## Selecting one of the crystals of three elements by its effective electron mass

Out of 13 crystals of three elements we seek one whose effective electron mass is 0.550 mₑ to within 0.020 mₑ, computing the effective electron mass for one candidate at a time with WC in Quantum ESPRESSO 7.5. All calculations start from structures that were relaxed earlier with PBE.

The table below summarises the band gap for each candidate, taken from earlier calculations.

```
candidate         structure  band gap (eV)
Ge5SnN8               F-43m            1.3
Al2SbAs              Pmc2_1            0.8
LaAlO3     cubic perovskite            3.4
CdPbTe2                P3m1            0.4
YAlO3                  R-3c            5.0
Pb3SeS2              I4/mmm            0.3
ScInN2               P4/nmm            0.5
MgCd3S4               P-43m            1.4
Na2ZnTe2             P2_1/c            1.6
LiGaS2                I-42d            2.7
CrInO3                  R3c            0.7
ZrHf3O8                C222            4.2
MgCd3Se4              P-43m            0.8
```

In earlier results for crystals of three elements, those with a larger band gap mostly also had a larger effective electron mass. This trend is used to decide which candidate to try next.

The first candidate is Na2ZnTe2, with an effective electron mass of 0.165 mₑ. Since the value is too low, the next crystal should have a larger band gap. The choice is LaAlO3, at 3.4 eV, and it yields 0.559 mₑ. This value satisfies the tolerance, and the search among the crystals stops with this one.